**The minimum direct gap of crystals that contain rubidium and a search for a target value**

Here the question is which of 8 crystals that contain rubidium has a minimum direct gap of 3.379 eV, within 0.200 eV. To answer it, I calculate the minimum direct gap with AM05 in VASP, one crystal at a time. Before these calculations, I relaxed the crystal structures with r2SCAN.

For every candidate I already know the mean atomic mass, as the following table shows.

\begin{tabular}{lrr}
\hline
candidate & structure & mean atomic mass (u) \\
\hline
Rb2KScF6 & Fm-3m & 37 \\
RbKCa2F6 & Fm-3m & 32 \\
Rb2IBrO6 & R3m & 47 \\
Rb2KAsF6 & Fm-3m & 40 \\
RbKNb2O6 & R3m & 41 \\
Rb2KInF6 & Fm-3m & 44 \\
Rb3W2Cl9 & P6\_3/mmc & 67 \\
Rb2KAlF6 & Fm-3m & 35 \\
\hline
\end{tabular}

I choose the next candidate using a trend from earlier results: in crystals that contain rubidium, a higher mean atomic mass mostly comes with a smaller minimum direct gap.

1. The first candidate is RbKCa2F6. Its minimum direct gap comes out as 6.501 eV.
2. Too high, so the next candidate should have a higher mean atomic mass. I pick Rb2IBrO6, with 47 u, which gives 3.411 eV.

So this is the crystal the search was after, and I stop here.